# Finding the strain along [0001] under uniaxial stress at which ScGeSb3S7 (P3m1) reaches a target minimum direct gap

At which strain along [0001] under uniaxial stress does the minimum direct gap of ScGeSb3S7 (P3m1) reach 0.52 eV, within 0.01 eV? We answer this with rVV10 calculations in VASP. The choice is limited to -3, -2, -1 and 0 %. A run at a setting in between is not possible.

The first setting is 0 %. It gives 0.68 eV. The first run already sat at an end of the range and came out too high. So the search can only move in one direction. We try −2 % next. It gives 0.57 eV. By a straight line through the last two runs, the target lies near −2.9 %. The nearest setting is −3 %. It yields 0.52 eV. It is within the tolerance. So three runs were enough to reach the target.